SiGe2Sn (P6_3mc): setting the mean nearest-neighbour distance by biaxial strain in the (0001) plane

The goal is the biaxial strain in the (0001) plane at which SiGe2Sn (P6_3mc) has a mean nearest-neighbour distance of 2.478 Å, to within 0.001 Å. Runs use GFN1-xTB in tblite 0.8.0. Settings available for runs: -1.6, -0.8, 0, +0.8 and +1.6 %. Intermediate values are not covered.

A first run at 0 % yields 2.489 Å.

The current result is too high, and stretching a crystal usually moves its atoms apart. The search therefore moves to -0.8 % and obtains 2.483 Å.

A linear estimate from the last two points puts the target near -1.47 %. We run at -1.6 %, the closest setting, and get 2.478 Å.

This matches the target of 2.478 Å within tolerance. The search stops after three runs.

All runs from this page are collected below in the order they were carried out.

| strain (%) | mean nearest-neighbour distance (Å) |
|---|---|
| 0 | 2.489 |
| -0.8 | 2.483 |
| -1.6 | 2.478 |